# Tuning the volume per atom of TaV2 (cubic Laves) by varying the biaxial strain in the (001) plane

At which biaxial strain in the (001) plane does the volume per atom of TaV2 (cubic Laves) come to 14.35 Å³, within 0.02 Å³? We answered this with LDA calculations in VASP. Only 0, +1, +2 and +3 % are available as settings for the runs.

Starting at +3 %, we obtain 14.58 Å³. The current result is too high. Because stretching a crystal usually gives it more volume, the search moved to +1 %, which gave 14.35 Å³. This meets the target within the tolerance. The search required two runs.